### A search for a target volume per atom of InN (zinc blende) by adjusting the share of In replaced by Ga

The aim is to find the share of In replaced by Ga at which the volume per atom of InN (zinc blende) reaches 14.47 Å³, within 0.20 Å³. Calculations with PBEsol in VASP are used to answer this. At settings other than 0, 25, 50, 75 and 100 %, no runs could be done.

Starting at 50 % gives a value of 13.31 Å³. Because the value is too low and one run gives no direction, a second calculation is done at 0 %. The result is 15.52 Å³.

The last two runs give a linear estimate of about 24 %. The nearest setting to this is 25 %, where the result is 14.38 Å³. The difference from the target is within the tolerance, and the search was complete after three runs.